Among 11 crystals of space group R-3m, the one sought has an effective electron mass of 0.156 mₑ, allowing 0.020 mₑ. Its effective electron mass is obtained candidate by candidate with PBEsol in Quantum ESPRESSO 7.5.

The table lists the minimum direct gap for each candidate, known from earlier calculations.

```
candidate   minimum direct gap (eV)
B6Bi                           1.04
CdGeN2                         0.97
LiYTe2                         1.96
LiYSe2                         2.57
BaPbS2                         1.71
LiAlO2                         6.47
AuIrSe2                        1.05
Cs2LiInCl6                     3.34
LiYS2                          2.80
LiSbSe2                        0.54
CdCN2                          2.36
```

Earlier results for crystals of space group R-3m show that those with a larger minimum direct gap mostly have a larger effective electron mass. This guides the choice among the candidates.

1. For LiAlO2, the first candidate, the calculation gives 0.516 mₑ.
2. Too high a value calls for a smaller minimum direct gap. The candidate Cs2LiInCl6, with 3.34 eV, is calculated next and gives 0.722 mₑ.
3. The result for Cs2LiInCl6 moved away from the target, against the rule of thumb, so the minimum direct gap is not all that counts. Since the result exceeds the target, LiSbSe2 follows, its minimum direct gap being smaller at 0.54 eV. The result is 0.166 mₑ.

Here the crystal that was looked for is found, and no further candidates are needed.